The question here is which of 10 films with (10-10) faces reaches a surface energy of 0.550 J/m², within 0.080 J/m². Candidates are calculated one after the other with r2SCAN, using VASP.

The table below lists the mean nearest-neighbour distance of each candidate, taken from earlier calculations.

```
candidate	crystal structure	film	mean nearest-neighbour distance (Å)
CaCdPb(10-10)	P-62m	6.7 Å	3.07
NiRuSi(10-10)	P-62m	11.5 Å	2.37
WB2(10-10)	P6_3/mmc	10.1 Å	1.90
Zr2HfS6(10-10)	P-3m1	8.1 Å	2.44
PdTe(10-10)	NiAs type	7.2 Å	2.73
SrAg4Sb2(10-10)	R-3m	6.8 Å	2.84
Cu2Ag(10-10)	P-3m1	11.7 Å	2.52
CsCdBr3(10-10)	P6_3/mmc	13.2 Å	2.98
ZnSe(10-10)	P6_3mc	10.4 Å	2.39
MgTe(10-10)	NiAs type	14.5 Å	2.93
```

Within films with (10-10) faces, previous results show an opposite trend between the two properties: as the mean nearest-neighbour distance increases, the surface energy mostly decreases. The next candidate is chosen with this in mind.

1. SrAg4Sb2(10-10) is calculated first, with a result of 0.871 J/m².
2. The last result is too high, so a crystal with a larger mean nearest-neighbour distance is next: MgTe(10-10), whose mean nearest-neighbour distance is 2.93 Å. It gives 0.483 J/m².

It matches the target of 0.550 J/m², so the search ends here.